We search 13 crystals of three elements for an elastic constant C12 of 54 GPa, within 4 GPa, calculating one candidate at a time with r2SCAN in VASP. From earlier calculations we already have the volume per atom of each candidate, and we put them in a table.

| candidate | volume per atom (Å³) |
|---|---|
| Sn2SbCl (P-6m2) | 30.585 |
| TiSiO4 (F-43m) | 20.520 |
| KCaF3 (cubic perovskite) | 17.276 |
| CaCN2 (R-3m) | 14.561 |
| MnPtSb (half-Heusler) | 19.960 |
| FeCo2Pb (Heusler) | 14.041 |
| Sc3InB (Pm-3m) | 20.600 |
| GaAlP2 (R3m) | 20.665 |
| Cu2HgI4 (I-42m) | 33.388 |
| AlIn5N6 (P31m) | 14.612 |
| CaMg2Sb2 (P-3m1) | 28.526 |
| PtRhSi (half-Heusler) | 14.825 |
| AlGa2N3 (I-4m2) | 11.086 |

We lean on a trend from earlier results. In crystals of three elements, the ones with a larger volume per atom mostly show a lower elastic constant C12, and that tells us where to look.

We begin with FeCo2Pb and get 132 GPa. That is too high, so we pick a crystal with a larger volume per atom: CaMg2Sb2, at 28.526 Å³, which gives 29 GPa. That is too low, so we pick a crystal with a smaller volume per atom: GaAlP2, at 20.665 Å³, which gives 53 GPa. This crystal fits 54 GPa, and the search ends here after three runs.